## Which of the crystals that contain strontium has the wanted bulk modulus?

Which of 10 crystals that contain strontium has a bulk modulus of 32.88 GPa, within 2.00 GPa? We calculate the bulk modulus for one candidate at a time with PET-MAD-S 1.6 in UPET. The table below gives the mean nearest-neighbour distance for each candidate, as obtained in earlier calculations.

| candidate | mean nearest-neighbour distance (Å) |
|---|---|
| SrSbBr (Fdd2) | 3.04 |
| Ra2SrP2O8 (R-3m) | 1.79 |
| Sr3SeS2 (P-3m1) | 3.05 |
| SrLaCd4 (F-43m) | 3.20 |
| SrLuAl4Ge4 (P2/m) | 2.62 |
| Sr3CaHg2Sn2 (P-4m2) | 3.41 |
| K5BaSrSb3 (I-4m2) | 3.58 |
| SrLa (WC type) | 3.88 |
| SrCdSi (P-6m2) | 2.88 |
| Sr2Au3PdGe4 (C222) | 2.73 |

For crystals that contain strontium, earlier results suggest that the bulk modulus is mostly lower where the mean nearest-neighbour distance is larger. We let this guide the search. We start with Sr2Au3PdGe4, which gives 71.36 GPa. Too high, so we move to a larger mean nearest-neighbour distance and try SrLa (3.88 Å). Its result is 15.76 GPa. The straight line through the last two results meets the target at a mean nearest-neighbour distance of about 3.53 Å, so K5BaSrSb3, with 3.58 Å, comes next. It gives 16.33 GPa. To bring the result up, we choose SrLaCd4, whose mean nearest-neighbour distance is smaller at 3.20 Å. The calculation gives 50.69 GPa. A straight line through the last two results puts the target at a mean nearest-neighbour distance of about 3.40 Å. Of the candidates left, Sr3CaHg2Sn2 comes nearest (3.41 Å), and it gives 39.42 GPa. The results so far and the rule that guided the search indicate that the crystal we are after should have a mean nearest-neighbour distance between 3.41 Å and 3.58 Å. None of the untried candidates falls in that range, so the search ends here without a match. The closest result was that of Sr3CaHg2Sn2, at 39.42 GPa.